Matching a chosen ionisation energy within a set of films that contain indium

Goal of this workflow: among 15 films that contain indium, find one whose ionisation energy is within 0.050 eV of 6.396 eV. The candidates are calculated one at a time in GPAW at the PBEsol level. The geometries going into these calculations come from a prior relaxation with PBE. Here is the band gap for each candidate, as found in earlier calculations.

```json
[
  {"candidate": "GaIn2Sb2As(010)", "crystal structure": "Cm", "film": "4.5 Å", "band gap (eV)": 1.2},
  {"candidate": "AlIn2AsP2(11-20)", "crystal structure": "P3m1", "film": "8.3 Å", "band gap (eV)": 1.3},
  {"candidate": "InCuSe2(110)", "crystal structure": "I-42d", "film": "6.2 Å", "band gap (eV)": 0.8},
  {"candidate": "GaIn4As5(100)", "crystal structure": "Imm2", "film": "8.6 Å", "band gap (eV)": 0.9},
  {"candidate": "GaInAs2(11-20)", "crystal structure": "R3m", "film": "4.2 Å", "band gap (eV)": 1.5},
  {"candidate": "AlInP2(11-20)", "crystal structure": "R3m", "film": "8.1 Å", "band gap (eV)": 1.4},
  {"candidate": "AlGaIn2P4(11-20)", "crystal structure": "P3m1", "film": "6.1 Å", "band gap (eV)": 1.2},
  {"candidate": "GaInBiAs(11-20)", "crystal structure": "R3m", "film": "6.7 Å", "band gap (eV)": 0.2},
  {"candidate": "InAs(110)", "crystal structure": "zinc blende", "film": "13.1 Å", "band gap (eV)": 0.5},
  {"candidate": "InCuTe2(110)", "crystal structure": "I-42d", "film": "6.7 Å", "band gap (eV)": 0.5},
  {"candidate": "YScInN3(010)", "crystal structure": "–", "film": "7 Å, Y at the surface", "band gap (eV)": 1.1},
  {"candidate": "AlGaInP3(11-20)", "crystal structure": "P3m1", "film": "6.0 Å", "band gap (eV)": 0.6},
  {"candidate": "AlGaInAs3(010)", "crystal structure": "Imm2", "film": "4.2 Å", "band gap (eV)": 1.3},
  {"candidate": "In2CO(11-20)", "crystal structure": "P3m1", "film": "3.7 Å", "band gap (eV)": 0.4},
  {"candidate": "GaInO3(0001)", "crystal structure": "R-3", "film": "9.5 Å", "band gap (eV)": 1.7}
]
```

In earlier results for films that contain indium, the ionisation energy was mostly higher where the band gap was larger. We use that to pick the next candidate.

The first candidate is GaIn4As5(100), and its ionisation energy comes out at 4.879 eV.

That is too low, so we move to a crystal with a larger band gap: GaInO3(0001), at 1.7 eV. It gives 6.384 eV.

This is the crystal we were looking for, and the search ends here.